SrCuO2 (P4/mmm): which strain along [001] under uniaxial stress gave the Fermi velocity we were after

The question was at which strain along [001] under uniaxial stress the Fermi velocity of SrCuO2 (P4/mmm) would reach 6.882 ×10⁵ m/s, within 0.005 ×10⁵ m/s, and we answered it with r2SCAN calculations in the unnamed code. Only the settings -1.5, -0.75, 0, +0.75 and +1.5 % are admissible for the calculations.

At +0.75 %, the starting point, the calculation gave 6.934 ×10⁵ m/s. That was too high, and from one run we could not tell which way to move, so we ran a second one at 0 %. It gave 6.909 ×10⁵ m/s.

Joining the last two results with a straight line pointed to about -0.81 % for the target. The run at -0.75 %, the nearest available setting, gave 6.883 ×10⁵ m/s. So we had hit the target within the tolerance and stopped.